At which share of Bi replaced by Sb does the mean nearest-neighbour distance of ZrCoBi (half-Heusler) come to 2.691 Å, within 0.003 Å? This is determined below with PBE in Quantum ESPRESSO 7.5. The settings considered here are restricted to 0, 25, 50, 75 and 100 %.

The search is begun at 25 %, where 2.667 Å is found. This value is too low, and a single run does not show in which direction to proceed, so a second run is made at 75 %. It gives 2.641 Å. As the last step led away from the target, the setting is moved the other way, to 0 %, resulting in 2.692 Å. This lies within the tolerance, and the search was concluded after three runs.

All runs described above are listed in the table below in the order in which they were performed.

```
share replaced (%),mean nearest-neighbour distance (Å)
25,2.667
75,2.641
0,2.692
```